## Finding the biaxial strain in the (010) plane at which VWN2 (Imm2) reaches a given volume per atom

The task is to determine at which biaxial strain in the (010) plane the volume per atom of VWN2 (Imm2) comes to 9.13 Å³ within 0.03 Å³. Each run is a PBEsol calculation in VASP. Runs are available only at -2, -1, 0, +1 and +2 %, and no intermediate settings may be used.

At +2 %, the starting point, the result is 9.55 Å³.
So far the value is too high. Since stretching a crystal usually gives it more volume, the next setting should lie on the side that corrects this, and we therefore try 0 %, which gives 9.27 Å³.
Drawing a straight line through the last two results, we expect the target near −1.0 %. We therefore run at −1 %, the closest setting available, and obtain 9.12 Å³.
That is close enough to 9.13 Å³ to meet the tolerance, and the search is therefore finished.